Task: find the pressure at which Li4Cd2GeSnS8 (Pm) has a density of 3.32 g/cm³ ± 0.01 g/cm³, using MACE-MPA-0 in MACE 0.3.16. Calculations are limited to the settings 0, 0.5, 1 and 2 GPa.

Starting point: 1 GPa, giving 3.29 g/cm³.

The value so far is too low. Since pressure raises the density, the next setting is 2 GPa, which gives 3.36 g/cm³.

The search ends without a match. 1 GPa and 2 GPa are adjacent settings whose results bracket 3.32 g/cm³, but neither is within the tolerance. Closest: 1 GPa, giving 3.29 g/cm³. A straight line between the two reaches the target near 1.43 GPa.